# Looking through crystals of space group P4/mmm for the right density

Which of these 10 crystals of space group P4/mmm has a density of 9.21 g/cm³, within 0.40 g/cm³? I calculated the density one candidate at a time with optB86b-vdW in VASP.

Each candidate's mean atomic mass is already available. The list:

<table>
<tr><th>candidate</th><th>mean atomic mass (u)</th></tr>
<tr><td>LiCdAu6</td><td>162.6</td></tr>
<tr><td>InNiCu2</td><td>75.2</td></tr>
<tr><td>MnFePd6</td><td>93.7</td></tr>
<tr><td>MgZr2N3Cl</td><td>40.6</td></tr>
<tr><td>TlCoF3</td><td>64.1</td></tr>
<tr><td>MnFePt6</td><td>160.2</td></tr>
<tr><td>NiW</td><td>121.3</td></tr>
<tr><td>ScBi2S4I</td><td>89.8</td></tr>
<tr><td>CuIr</td><td>127.9</td></tr>
<tr><td>MnFeNi6</td><td>57.9</td></tr>
</table>

Past results on crystals of space group P4/mmm point one way. A higher mean atomic mass usually comes with a higher density, and that helps decide what to try.

Candidate 1 is NiW, with a density of 15.34 g/cm³. Too high. Going to a lower mean atomic mass, I picked TlCoF3 (64.1 u), which gives 7.61 g/cm³. A linear estimate from the two most recent results suggests a mean atomic mass of approximately 75.9 u. The nearest remaining candidate is InNiCu2, with 75.2 u, which yields 9.21 g/cm³. That is the one. Finished after three runs.